Among 9 crystals of space group Pmm2, the one with a formation energy of −1.7282 eV/atom, within 0.0900 eV/atom, was sought. The formation energy was calculated for one candidate at a time with PBEsol in the unnamed code.

The mean nearest-neighbour distance of each candidate, as known from earlier calculations, is listed in the following table.

| candidate | mean nearest-neighbour distance (Å) |
|---|---|
| PtIrWMo | 2.72 |
| Zn3CdTe4 | 2.65 |
| Cu3Ag3Sn2 | 2.73 |
| NiPdSi2 | 2.36 |
| Zr4SeO7 | 2.09 |
| ZrPbBi2O6 | 2.13 |
| Ti2Al3Co | 2.63 |
| WMoSiGe | 2.52 |
| ZrNbPb2O6 | 2.11 |

For crystals of space group Pmm2, earlier results indicate that the formation energy is mostly higher where the mean nearest-neighbour distance is larger. This was taken into account when the candidates were chosen.

For Cu3Ag3Sn2, the first candidate, the calculation gave 0.0286 eV/atom. A crystal with a smaller mean nearest-neighbour distance was needed after this high value, and NiPdSi2, at 2.36 Å, was calculated, giving −0.5263 eV/atom. As the value exceeded the target, ZrNbPb2O6, whose mean nearest-neighbour distance is smaller at 2.11 Å, was calculated next and gave −2.2649 eV/atom. By a linear estimate from the two latest results, the target corresponds to a mean nearest-neighbour distance of about 2.19 Å. The closest remaining candidate, ZrPbBi2O6 at 2.13 Å, yielded −1.6782 eV/atom. This crystal is thus the one that was looked for, and no further candidates were calculated.